# TaVS5 (Pm): setting the density of states near the Fermi level by changing the pressure

For TaVS5 (Pm), the pressure is changed until the density of states near the Fermi level is 0.386 states/eV per atom, within 0.004 states/eV per atom. All runs are done with PBE in GPAW. All structures come from an earlier relaxation with PBEsol. Only the values 0, 1.5, 3 and 6 GPa can be sampled in the calculations.

At 0 GPa, the first run gives 0.470 states/eV per atom. Run one used the outermost setting, and the value came out too high. The remaining settings are all on one side. The search moved to 1.5 GPa. This run gave 0.437 states/eV per atom. The last two runs, joined by a straight line, point to about 3.8 GPa. At 3 GPa, the nearest available setting, the result is 0.408 states/eV per atom. Not far enough yet. Continuing in the same direction, the run at 6 GPa gives 0.388 states/eV per atom. At 6 GPa, the value is 0.388 states/eV per atom. This meets the target of 0.386 states/eV per atom. The search took four runs.